At which strain along [010] under uniaxial stress does the density of TiSiO4 (P2) reach 2.392 g/cm³, within 0.005 g/cm³? This is answered with r2SCAN calculations in the unnamed code. The available settings are limited to -3.6, -2.4, -1.2 and 0 %.

Starting at 0 %, the calculation gives 2.378 g/cm³.

Current result: too low. Because stretching a crystal usually lowers its density, the search moves to -2.4 %. Result: 2.433 g/cm³.

Bracketed by -2.4 % and 0 %. The run at -1.2 % gives 2.404 g/cm³.

No setting meets the tolerance. The target 2.392 g/cm³ lies between the results of the neighbouring settings -1.2 % and 0 %, but neither is close enough. The closest is -1.2 %, at 2.404 g/cm³. Linear interpolation between the two reaches the target at about -0.6 %.